Among 16 crystals of space group R-3m, one with a maximum zone-centre phonon frequency without LO shift of 310.6 cm⁻¹ within 20.0 cm⁻¹ is sought. Candidates are calculated one after the other with PET-OMat-S using UPET.

The bulk modulus of each candidate is known from earlier calculations and is listed in the following table.

```json
[
  {"candidate": "Ta3Al4C6", "bulk modulus (GPa)": 213.45},
  {"candidate": "Zr2Rh3Mo", "bulk modulus (GPa)": 191.15},
  {"candidate": "RbBiSe2", "bulk modulus (GPa)": 31.39},
  {"candidate": "YNbC2", "bulk modulus (GPa)": 195.21},
  {"candidate": "Ca3Gd2Mg3", "bulk modulus (GPa)": 26.45},
  {"candidate": "MgCoO2", "bulk modulus (GPa)": 144.84},
  {"candidate": "HfW4C5", "bulk modulus (GPa)": 312.49},
  {"candidate": "ZrSn3S8", "bulk modulus (GPa)": 36.40},
  {"candidate": "Nb2SiC", "bulk modulus (GPa)": 178.87},
  {"candidate": "ZrMoN2", "bulk modulus (GPa)": 287.71},
  {"candidate": "CoCu3", "bulk modulus (GPa)": 153.07},
  {"candidate": "Y2ScAlN4", "bulk modulus (GPa)": 172.37},
  {"candidate": "TaNb4N5", "bulk modulus (GPa)": 274.45},
  {"candidate": "CoPt3Si8", "bulk modulus (GPa)": 145.35},
  {"candidate": "MnFeCo3Pd3", "bulk modulus (GPa)": 160.12},
  {"candidate": "InCuTe2", "bulk modulus (GPa)": 57.16}
]
```

In selecting candidates, use is made of the observation, based on earlier results for crystals of space group R-3m, that a higher bulk modulus is mostly associated with a higher maximum zone-centre phonon frequency without LO shift.

As the first candidate, ZrMoN2 is calculated, yielding a maximum zone-centre phonon frequency without LO shift of 550.2 cm⁻¹. Since the result exceeds the target, the next candidate is chosen with a lower bulk modulus. This is Zr2Rh3Mo, with a bulk modulus of 191.15 GPa, and its calculation yields 304.3 cm⁻¹. This crystal is therefore the one that was sought, and the search ends after two runs.